The target is a volume per atom of 28.8 Å³ for Ca4BiAs (I4mm), to within 0.1 Å³. The setting varied is pressure, and each run uses PET-OMAD-S in UPET. The data cover the settings 0, 0.5, 1, 1.5 and 2 GPa and no others.

The search begins at 0 GPa, with a result of 29.2 Å³. At this point the value is too high. From physics, pressure lowers the volume per atom, so 0.5 GPa comes next, with a result of 28.8 Å³. That result meets the target of 28.8 Å³ within the tolerance, so no further runs are needed.